### The volume per atom of Pd (fcc) as a function of pressure

I now ask what pressure brings the volume per atom of Pd (fcc) to 14.784 Å³, allowing a tolerance of 0.030 Å³. To find out, I carried out a series of r2SCAN calculations in VASP 6.6.1. Calculations are available only at the following settings: 0, 2.5, 5 and 7.5 GPa.

The run at 0 GPa, with which I began, gives 14.958 Å³. The value so far is too high. Since pressure lowers the volume per atom, I move to 5 GPa, which gives 14.589 Å³.

On a linear estimate from the last two runs, the target lies at about 2.4 GPa. The next run was therefore at 2.5 GPa, which is as close as the settings allow, and it gives 14.765 Å³. This meets the target of 14.784 Å³ within the tolerance, which concludes the search.